Finding the pressure that gives HfSnPb2O6 (P4/mmm) the wanted lattice parameter c

For HfSnPb2O6 (P4/mmm) I looked for the pressure that gives a lattice parameter c of 7.91 Å, accepting a deviation of up to 0.01 Å. The calculations were done with revTPSS in VASP 6.6.1. I can run the calculation at 0, 5, 10, 15 and 20 GPa and at no other setting.

At 0 GPa the result is 8.15 Å. Status: the value is too high. From physics, pressure usually shortens the lattice parameters. I therefore ran 10 GPa next, which returned 8.02 Å. From the last two runs, a linear estimate points to about 18.5 GPa, so I chose 20 GPa as the nearest available setting. It gives 7.91 Å. That is within tolerance, so I stopped there.